We look among 12 crystals that contain hafnium for one with a band gap of 5.3 eV, within 0.2 eV. The band gap is calculated for one candidate at a time, with LDA in PySCF. We used structures relaxed with PBE. We already know the mean atomic mass of all candidates. The table shows it.

```
candidate,mean atomic mass (u)
CaHfO3 (cubic perovskite),53.3
HfTiSi2O8 (I-4m2),34.2
BaSrHf2O6 (Fm-3m),67.8
ZrHf2TiO8 (P-42m),52.0
HfTa3Si4 (Pmm2),104.2
HfO2 (Pca2_1),70.2
BaSrHfTiO6 (Pmm2),54.7
Li8HfO6 (R-3),22.0
HfIr3 (Cu3Au type),188.8
BaSrHf2O6 (P4_2/mcm),67.8
HfTa2Si6 (C222),78.8
Hf4PtSi3 (Pm),124.2
```

For crystals that contain hafnium, mean atomic mass and band gap mostly move in opposite directions in earlier results. A higher mean atomic mass therefore suggests a smaller band gap.

For Hf4PtSi3, the first candidate, the band gap is 0.0 eV. Since this is too low, a crystal with a lower mean atomic mass is taken next: Li8HfO6, with a mean atomic mass of 22.0 u, which gives 5.4 eV. This crystal is the one sought, and the search stops.